The aim is to find, among 9 crystals of space group P4/mmm, one with a formation energy of -1.95 eV/atom (tolerance 0.06 eV/atom). Candidates are calculated one by one using PBE in VASP.

The candidates and their mean nearest-neighbour distances, as obtained in earlier calculations, are as follows:

\begin{tabular}{lr}
\hline
candidate & mean nearest-neighbour distance (Å) \\
\hline
Mn2ZnAg & 2.70 \\
TiAl2Co & 2.56 \\
Ca2VCoO6 & 2.01 \\
Ba2MnCoO5 & 2.12 \\
VGaPb2O6 & 2.07 \\
SrRu2PbO6 & 2.15 \\
CoRuSi2 & 2.46 \\
La2CuSi & 3.18 \\
Ba2SrPbO & 2.93 \\
\hline
\end{tabular}

The choice was guided by earlier results for crystals of space group P4/mmm: where the mean nearest-neighbour distance is larger, the formation energy is mostly higher as well.

1. The first candidate is Ba2SrPbO, with a formation energy of -1.37 eV/atom.
2. As the result exceeds the target, the next candidate has a smaller mean nearest-neighbour distance. Mn2ZnAg (2.70 Å) yields 0.20 eV/atom.
3. Mn2ZnAg did not follow the expected tendency and moved away from the target, so mean nearest-neighbour distance is only a partial guide. Further candidates follow. With the result too high, the next choice is Ca2VCoO6, which has a smaller mean nearest-neighbour distance (2.01 Å). The calculation gives -2.27 eV/atom.
4. On a linear estimate the target corresponds to a mean nearest-neighbour distance of about 2.10 Å. Among those left, Ba2MnCoO5 lies closest with 2.12 Å. Its result is -1.96 eV/atom.

The result lies within the tolerance, which makes this the crystal being looked for.